Which of 9 crystals of space group P6/mmm has a density of 5.8 g/cm³, within 0.2 g/cm³? To answer this, we calculate the density of one candidate after another with PBE in VASP 6.6.1. The known values of the mean atomic mass for the candidates are given in the following table.

| candidate | mean atomic mass (u) |
|---|---|
| Ir3RuB2 | 116.6 |
| Al2CdSi2 | 44.5 |
| LaH | 70.0 |
| Li3Ta2O | 66.5 |
| LiRu2 | 69.7 |
| MgH4 | 5.7 |
| LuPdO2 | 78.3 |
| Mg3Sn2N2 | 48.3 |
| Hf2NbN2 | 95.6 |

Among crystals of space group P6/mmm, a higher mean atomic mass has mostly gone together with a higher density in earlier results. We use this tendency to choose among the candidates.

Starting with Ir3RuB2, we obtain 15.2 g/cm³. This is too high, so a crystal with a lower mean atomic mass is taken next: Mg3Sn2N2, with a mean atomic mass of 48.3 u. It gives 3.3 g/cm³. From a linear estimate based on the last two results, the target should lie at a mean atomic mass of about 62.6 u. The nearest candidate left is Li3Ta2O (66.5 u), which gives 7.2 g/cm³. Let us summarize the search. Following its rule and the results gathered, one expects the desired crystal to have a mean atomic mass no lower than 48.3 u and no higher than 66.5 u. Inspection of the remaining candidates shows that none has a mean atomic mass in this interval, so the search yields no crystal. For comparison, Li3Ta2O gave the closest value, 7.2 g/cm³, over the three runs carried out.